## A target band gap for HfSe2 (CdI2 type): search over the number of layers

The band gap of HfSe2 (CdI2 type) is to be brought to 0.311 eV, within 0.010 eV. The required number of layers is found by runs with LDA, done in SIESTA 5.4.2. Calculations can be carried out at 1, 2, 3 and 4 layers, and at no other settings.

The first run is made at 3 layers. It gives 0.263 eV.

This result is too low. To find the direction, a second run is needed. At 1 layer, it gives 0.428 eV.

Since the target falls between the results at 1 layer and 3 layers, 2 layers is used next. This gives 0.313 eV.

This is within the tolerance, and the search ends.